At which biaxial strain in its plane does the mean nearest-neighbour distance of Hf2TiS6 (single layer) reach 2.471 Å, within 0.001 Å? We answer this with PBEsol calculations in GPAW 26.7.0. The available runs cover -0.5, 0, +0.5 and +1 % and no other settings.

A first run at -0.5 % yields 2.463 Å. The value so far is too low. Since stretching a crystal usually moves its atoms apart, the next run moves to +0.5 %. It gives 2.471 Å. That meets the target of 2.471 Å within the tolerance. The search ends after two runs.